The target is an ionisation energy of 7.3 eV, within 0.1 eV, among 10 films that contain beryllium. The ionisation energy is obtained for one candidate at a time from HSE06@PBE calculations in GPAW 26.7.0. All values refer to crystal structures that had been relaxed with PBE in an earlier step. Earlier calculations provide the band gap for each candidate, as given in the following table.

| candidate | crystal structure | film | band gap (eV) |
|---|---|---|---|
| ZnBeTeS(11-20) | R3m | 5.9 Å | 2.21 |
| MgBeO2(11-20) | P3m1 | 7.6 Å | 5.00 |
| MgBe3O4(11-20) | P3m1 | 7.2 Å | 5.55 |
| BeTe(11-20) | wurtzite | 8.0 Å | 3.17 |
| ZnBeSe2(110) | I-42d | 5.8 Å | 3.04 |
| LiBeAs(100) | P4/nmm | 7.5 Å | 1.94 |
| ZnBe3TeSe2S(010) | Cm | 3.8 Å | 2.63 |
| CaBe2CS(11-20) | P3m1 | 5.1 Å | 2.05 |
| Zn3Be3Se2S4(010) | Cm | 5.6 Å | 3.34 |
| LiBeP(100) | P4/nmm | 9.0 Å | 2.02 |

The choice is guided by earlier results for films that contain beryllium, in which those with a larger band gap mostly also have a higher ionisation energy.

The first candidate is Zn3Be3Se2S4(010), whose ionisation energy comes out as 6.9 eV. This is too low, so a crystal with a larger band gap is taken next: MgBeO2(11-20), whose band gap is 5.00 eV. It gives 6.7 eV. The result for MgBeO2(11-20) moved away from the target, contrary to the rule of thumb, so the band gap is evidently not the only factor. The search continues. With the value too low, MgBe3O4(11-20) is chosen next for its larger band gap of 5.55 eV. Its result is 7.3 eV. The result matches the target of 7.3 eV, so this is the crystal that was looked for.